The question here is what strain along [100] under uniaxial stress brings the uniaxial stress of Cu3SbS4 (I-42m) to -0.55 GPa, within 0.06 GPa. Runs with SevenNet-l3i5 in SevenNet are used to find it. The settings covered by the runs are -2, -1, +1 and +2 %. No other settings can be checked with this data.

The first setting tried is -1 %, and the result is -0.30 GPa. We know that more stretching needs more tensile stress. With the value so far too high, the next run is placed at -2 %. It gives -0.58 GPa. That lies close enough to the target of -0.55 GPa, so no further runs are needed.